Calculations with PET-MAD-S 1.6 in UPET, one candidate at a time, are to find which of 10 crystals of space group Fddd has a mean nearest-neighbour distance of 2.61 Å within 0.01 Å.

The candidates and their known mean atomic mass are these:

<table>
<tr><th>candidate</th><th>mean atomic mass (u)</th></tr>
<tr><td>TiSi2</td><td>34.7</td></tr>
<tr><td>Rb2Pd3Te4</td><td>111.2</td></tr>
<tr><td>K2NbAgS4</td><td>50.9</td></tr>
<tr><td>K2Au2GeSe4</td><td>95.6</td></tr>
<tr><td>K2TaAgS4</td><td>61.9</td></tr>
<tr><td>Rb2TaAgS4</td><td>73.5</td></tr>
<tr><td>K2LiVS4</td><td>33.0</td></tr>
<tr><td>K2VAgS4</td><td>45.7</td></tr>
<tr><td>TiGe2</td><td>64.4</td></tr>
<tr><td>LaHO</td><td>52.0</td></tr>
</table>

Since earlier results for crystals of space group Fddd mostly pair a higher mean atomic mass with a larger mean nearest-neighbour distance, the search is steered accordingly.

For Rb2Pd3Te4, the first candidate, the mean nearest-neighbour distance comes out as 2.92 Å.

Since the result is too high, LaHO is taken next, with its lower mean atomic mass of 52.0 u. It gives 2.40 Å.

A straight line through the two latest results suggests a mean atomic mass near 75.9 u. The remaining crystal closest to it is Rb2TaAgS4 (73.5 u), with a result of 2.61 Å.

This is the crystal in question, and no further candidates need be examined.